Which of 13 sheets that contain bromine has an electron affinity of 2.3 eV, within 0.1 eV? The electron affinity is calculated for one candidate at a time with PBEsol in GPAW 26.7.0.

The band gaps of the candidates come from earlier calculations. They are as follows.

| candidate | band gap (eV) |
|---|---|
| ZnSiBr6 | 2.40 |
| CrAlBr6 | 1.77 |
| MgMnBr4 | 1.58 |
| Mg3Br4Cl2 | 5.16 |
| Mg2GeBr6 | 3.04 |
| Bi2BrClO2 | 2.48 |
| BiBr3 | 2.95 |
| CaGeBr5Cl | 1.80 |
| CrBr3 | 1.55 |
| BiSbI2Br4 | 2.42 |
| CrBrO | 0.47 |
| Mg2Br3Cl | 3.46 |
| AgBr | 1.75 |

The choice is guided by earlier results for sheets that contain bromine. In these, a larger band gap mostly comes with a smaller electron affinity.

The first run is for Mg2Br3Cl. Its electron affinity is 3.2 eV.

Above the target. The search turns to Mg3Br4Cl2, whose band gap is 5.16 eV, a larger value. Its result is 2.4 eV.

The crystal meets the target. No further candidates are needed.